# Finding the biaxial strain in the (0001) plane at which Bi3SbTe6 (R3m) reaches a given minimum direct gap

The problem is to find the biaxial strain in the (0001) plane at which the minimum direct gap of Bi3SbTe6 (R3m) reaches 0.37 eV, within 0.01 eV. Calculations with LDA in VASP 6.6.1 are used to answer it. The crystal structures used here had previously been relaxed with r2SCAN+D3(BJ). Calculations are available only at the following settings: -1.5, -1, -0.5 and 0 %.

We begin at −1 %, which yields 0.34 eV. Because the value is too low and its dependence on the setting is not yet known, a second run follows at −1.5 %. It gives 0.37 eV. This agrees with the target within the tolerance, and the search concludes.